## Finding the pressure at which ZrNbSi2 (Pmmm) reaches a target density

For ZrNbSi2 (Pmmm), the pressure is sought at which the density comes to 5.88 g/cm³, with a tolerance of 0.02 g/cm³. Each run is a PBE calculation in CP2K. Calculations are available only at 0, 2.5, 5, 7.5 and 10 GPa.

The first run, at 10 GPa, gives 6.27 g/cm³. It is known that pressure raises the density. Given a result that is too high, the search continued with 5 GPa, which gave 6.08 g/cm³. A straight line through the last two runs reaches the target at about -0.3 GPa. The nearest available setting is 0 GPa, which gives 5.87 g/cm³. This satisfies the tolerance around the target 5.88 g/cm³, and the search concludes after three runs.